Goal: a mean nearest-neighbour distance of 2.0621 Å, within 0.0300 Å, among 13 crystals of space group R3m. Candidates are calculated singly with PBEsol in GPAW.

The table below lists the mean atomic mass of every candidate, known beforehand.

```
candidate    mean atomic mass (u)
CdSiAs2                        73
Y2Pd2SiTe                      91
K2SI3Br3                       81
AlBSb2                         70
Zr2Co2BiSb                    105
Zn2AuIrGe2                    111
LaTa3Pb3O12                    79
Zr2Co2SbAs                     83
BaTiO3                         47
LiFe6Si2Ge2                    49
ScInCdO4                       48
AlInCdO4                       45
Ta2NbCo9                       82
```

Among crystals of space group R3m, a higher mean atomic mass mostly goes with a larger mean nearest-neighbour distance, as earlier results show. The search uses this to pick candidates. The calculation for AlBSb2, the first candidate, gives 2.3763 Å. The value exceeds the target. A crystal with a lower mean atomic mass is next, BaTiO3 with 47 u, and it gives 2.0664 Å. That meets the tolerance. The search ends here after two runs.